Target: a minimum direct gap of 1.115 eV for WMo3Se8 (Imm2), tolerance 0.007 eV. Variable: biaxial strain in the (010) plane. Calculations: PBE+D3(BJ) in VASP 6.6.1. The set of permitted settings is -0.8, 0, +0.8 and +1.6 %. Runs outside this set are not possible.

A first calculation at 0 % returns 1.161 eV. With the value too high and no direction yet known, the next setting is +1.6 %. Result: 1.254 eV. A straight line through the last two runs reaches the target at about −0.79 %. The nearest available setting is −0.8 %, which gives 1.113 eV. The target of 1.115 eV is met within tolerance, and the search stops here.